For NbWSe2S2 (single layer), the aim is a density of states near the Fermi level of 0.525 states/eV per atom, within 0.004 states/eV per atom, by adjusting the biaxial strain in its plane. Each run is calculated with PBEsol in VASP. The geometries come from an earlier relaxation with PBE. No settings other than -0.75, 0, +0.75 and +1.5 % were accessible to the calculations.

Starting at 0 %, the result is 0.551 states/eV per atom. This is too high, and a single run does not show which way to go, so a second run is made at +1.5 %. It gives 0.497 states/eV per atom. By a linear estimate from the last two runs, the target lies at about +0.72 %. The nearest setting, +0.75 %, yields 0.524 states/eV per atom. This falls within the tolerance, which concludes the search.